**Which of the crystals of three elements has the wanted Young's modulus**

The task was to find a crystal with a Young's modulus of 175.90 GPa, within 7.00 GPa, among 9 crystals of three elements. Calculations used MACE-MPA-0+D3(BJ) in MACE 0.3.16, one crystal after another. Each candidate had a formation energy from previous calculations. These values are listed below.

\begin{tabular}{lr}
\hline
candidate & formation energy (eV/atom) \\
\hline
GaBiO3 (cubic perovskite) & -1.607 \\
Si2N2O (Cmc2\_1) & -1.806 \\
ZnSe3C (R-3c) & 0.222 \\
MgZn5O6 (R3) & -1.789 \\
GaIn4As5 (R3m) & -0.191 \\
GeC2O6 (C2) & -1.286 \\
Ge2SeS3 (P3m1) & -0.295 \\
ZrSiSe (P4/nmm) & -1.212 \\
BiSbI6 (R3) & -0.773 \\
\hline
\end{tabular}

Earlier results for crystals of three elements showed a pattern. Those with a higher formation energy mostly had a lower Young's modulus. This guided the choice.

1. A first calculation on GaIn4As5 gave a Young's modulus of 56.50 GPa.
2. The value fell short, so we moved to a lower formation energy. GeC2O6, at −1.286 eV/atom, gave 178.92 GPa.

This was the crystal we were looking for. The search stopped.